We sought the crystal among 10 crystals of space group C2/m that contain oxygen whose band gap is 2.7 eV, within 0.1 eV. The band gap was calculated for one candidate at a time with AM05 in VASP. The geometries come from an earlier relaxation with PBEsol.

The candidates and their known mean atomic mass are listed below.

```
candidate,mean atomic mass (u)
CrPtO2,70
Hf3VO8,60
SiGe3O8,31
ScInSi2O7,30
ZrTiO4,34
CuCrO2,37
AlInCu2O4,42
TiO2,27
SiSn3O8,43
Sc2O3,28
```

Among crystals of space group C2/m that contain oxygen, a higher mean atomic mass mostly goes with a smaller band gap, according to earlier results. We use this to guide the search.

The first calculation, for SiGe3O8, gave 2.3 eV. Since the value was below the target, we chose a crystal with a lower mean atomic mass. The choice was TiO2, at 27 u, which gave 2.8 eV. It is therefore the crystal that was looked for. The search required two runs.